The question is which biaxial strain in the (001) plane brings the volume per atom of GaInTeSe (Fmmm) to 29.54 Å³, within 0.04 Å³. Calculations with PET-MAD-S 1.6 in UPET 0.3.1 answer it. The available settings are 0, +0.75, +1.5 and +2.25 %. No others can be run.

At 0 %, the first result is 28.73 Å³.

So far the result is too low. Since stretching a crystal usually gives it more volume, the next setting is +0.75 %. It gave 29.00 Å³.

A straight line through the last two runs reaches the target near +2.25 %. The nearest available setting is +2.25 %. It gives 29.51 Å³.

The result lies within the tolerance. No further runs are needed.